To determine at which biaxial strain in the (111) plane the volume per atom of C (diamond) comes to 5.81 Å³ (within 0.01 Å³), we performed a series of PET-OMat-S calculations with UPET 0.3.1. Runs can be carried out only at -1, -0.5, 0, +0.5 and +1 %, with no intermediate settings.

A first calculation at 0 % gives a value of 5.71 Å³. With the current value too low, the choice of the next setting follows from the fact that stretching a crystal usually gives it more volume. Accordingly, +0.5 % is calculated next and yields 5.76 Å³. The linear estimate based on the last two runs is about +1.00 %, and the closest setting that can be used, +1 %, gives 5.81 Å³. The result lies close enough to 5.81 Å³ to fall within the tolerance, and no further runs are needed.

All runs described above are summarised below, listed in the sequence in which they were performed.

\begin{tabular}{lr}
\hline
strain (\%) & volume per atom (Å³) \\
\hline
0 & 5.71 \\
0.5 & 5.76 \\
1 & 5.81 \\
\hline
\end{tabular}